Using PBEsol in VASP 6.6.1, we will calculate the elastic constant C12 of 14 crystals that contain selenium one by one until we find one at 39.8 GPa, allowing a deviation of 2.0 GPa. Earlier calculations give the mean nearest-neighbour distance of each candidate, listed in the table below.

```
candidate,structure,mean nearest-neighbour distance (Å)
Zn4CdTe2Se3,R3m,2.5086
SnPb2Se3,P-3m1,3.0089
MgSe,zinc blende,2.5706
Zn4SeS3,P-43m,2.3409
MgAl2Se4,spinel,2.5466
Rb4HfSe4,P-43m,2.9298
Na3CaLaSe4,P-43m,2.8418
Cd4HgSe5,I-4m2,2.6401
Ge3SeS2,P-3m1,2.6993
Mg2HgSe2S,I-4m2,2.5316
Rb2SeCl6,Fm-3m,2.6526
Zn4SeS3,P3m1,2.3339
HgSe2,Pa-3,2.5247
Ni3Se2,R32,2.3392
```

Here a trend helps: among crystals that contain selenium, a larger mean nearest-neighbour distance mostly goes with a lower elastic constant C12, according to earlier results. This guides which candidate to try next. To start, we calculate Rb2SeCl6 and obtain 9.9 GPa. That falls short, so the next candidate is Zn4SeS3 (P-43m), with a smaller mean nearest-neighbour distance of 2.3409 Å. Its result is 61.6 GPa. Using a straight line through the two latest results, the estimate is a mean nearest-neighbour distance of about 2.4723 Å. Of the candidates left, Zn4CdTe2Se3 (2.5086 Å) is closest, and its result is 38.9 GPa. This crystal matches the target, which ends the search after three runs.